# Tuning the band gap of Sn2SeS (Pmn2_1) by pressure

This search aimed to find the pressure that brings the band gap of Sn2SeS (Pmn2_1) to 1.105 eV, within 0.020 eV. All runs used r2SCANh in VASP 6.6.1. Structure relaxation had been done in advance, with rVV10. Only the settings 0, 2, 4 and 6 GPa were available for the runs.

The search began at 2 GPa. The result was 1.200 eV. The value was above the target. Since the direction was not yet known, we tried 6 GPa next and got 0.987 eV. Following a straight line through the last two points, the target should be reached near 3.8 GPa. We used 4 GPa, the nearest available setting, and obtained 1.107 eV. With that, the target was met and the search was closed.